### Biaxial strain in the (110) plane as a handle on the Fermi velocity of CsO2 (I4/mmm)

We look for the biaxial strain in the (110) plane that gives CsO2 (I4/mmm) a Fermi velocity of 0.855 ×10⁵ m/s, within 0.004 ×10⁵ m/s, using r2SCAN+SOC calculations in the unnamed plane-wave code. Before these calculations, the structures had been relaxed with another method, r2SCAN. The settings that can be run are 0, +1, +2 and +3 %, and nothing in between.

The search begins at 0 %, which gives 0.886 ×10⁵ m/s. Since the starting setting was an extreme one and its result came out too high, the search can only move in one direction. Trying +2 % gives 0.830 ×10⁵ m/s. Next, a linear estimate from the last two runs gives about +1.1 %, so the run is made at +1 %. It gives 0.858 ×10⁵ m/s. The target of 0.855 ×10⁵ m/s is now met within the tolerance, and the search is complete.